Search among crystals of three elements for a target mean nearest-neighbour distance

It is to be determined which of 11 crystals of three elements reaches a mean nearest-neighbour distance of 2.565 Å, with a tolerance of 0.020 Å. The calculations are run one candidate at a time in UPET, with PET-OMAD-S. Known values of mean atomic mass for all candidates are given in the following table.

```
candidate	structure	mean atomic mass (u)
ZrTiGe2	Pmmn	71.1
Zn6Te5S	P31m	88.5
Si8Ge3Sn	C2	46.8
Nb5MoN6	Amm2	53.7
AlNiCu	P3m1	49.7
PdSiGe	P4/nmm	69.0
Hf3AlN	Cmcm	115.3
TiCoCu2	P4mm	58.5
La2ScIn9	P-3m1	113.0
Cr3GaN	Pm-3m	47.9
Sc3GaN4	I4/mmm	32.6
```

Among crystals of three elements, a higher mean atomic mass has mostly been found together with a larger mean nearest-neighbour distance in earlier results. The choice of the next candidate was guided by this. For La2ScIn9, the first candidate, a mean nearest-neighbour distance of 3.185 Å is calculated. Since the value is too high, a lower mean atomic mass is looked for. Nb5MoN6 (53.7 u) is chosen and gives 2.176 Å. Following a straight line through the last two results, a mean atomic mass of about 76.6 u should fit. ZrTiGe2, with 71.1 u, is the nearest remaining and gives 2.649 Å. Fitting a straight line to the last two results gives a mean atomic mass of about 68.0 u. So PdSiGe is next, at 69.0 u. Its result is 2.519 Å. Search outcome: no match. According to the guiding rule and the values computed so far, the wanted crystal should have a mean atomic mass in the range 69.0 u to 71.1 u. No candidate left untested falls within this range. The closest value, 2.519 Å, was given by PdSiGe.